I search for the biaxial strain in the (0001) plane at which the in-plane stress of ZnSe (wurtzite) comes to -2.2 GPa, accepting a deviation of 0.2 GPa. Each run is an MS2 calculation in GPAW. For the calculations, I am limited to -1.5, -0.75, +0.75 and +1.5 %.

The first run, at -0.75 %, gives -1.0 GPa.

The result is too high. I know that more stretching needs more tensile stress, so the next setting is -1.5 %. It gives -2.1 GPa. Answer: -1.5 %. The value there, -2.1 GPa, meets the target after two runs.